The question was which of 12 crystals that contain germanium would reach a volume per atom of 30.629 Å³, to within 0.800 Å³. To answer it, the volume per atom was calculated for one candidate after another with PBEsol, using GPAW.

The following table lists the candidates with their mean atomic mass, which did not need to be calculated.

| candidate | mean atomic mass (u) |
|---|---|
| Ru4SiGe3 (R3) | 81 |
| Ge2SbPO (Cm) | 63 |
| GeSn2Pb (Pmm2) | 129 |
| FeCo2Ge (Heusler) | 62 |
| MgSi2GeP4 (I-4) | 35 |
| TaNiGe2 (I4/mmm) | 96 |
| Ge2Bi2Te4Se (Cm) | 128 |
| Zn2GePbAs4 (C2) | 89 |
| TaRuGe (P-6m2) | 118 |
| Ba2SiGeF12 (C2/m) | 38 |
| Ge3CO8 (Cmmm) | 30 |
| Hf2NiPtGe2 (R3m) | 126 |

For crystals that contain germanium, earlier results had shown that a higher mean atomic mass mostly went with a larger volume per atom. The next candidate was chosen with this in mind. I started with Zn2GePbAs4, which gave 24.329 Å³. This was too low, so a crystal with a higher mean atomic mass was chosen next: TaRuGe, whose mean atomic mass was 118 u. It gave 15.084 Å³. Contrary to the rule of thumb, the result for TaRuGe was further from the target. So the mean atomic mass was not all that counted, and I carried on with the search. To bring the value up, a candidate with a higher mean atomic mass was needed. The choice was GeSn2Pb, at 129 u, and its result was 32.999 Å³. A linear estimate based on the last two results gave a mean atomic mass of about 128 u. The closest remaining candidate, Ge2Bi2Te4Se at 128 u, gave 30.373 Å³. This matched the target of 30.629 Å³, and the search was stopped.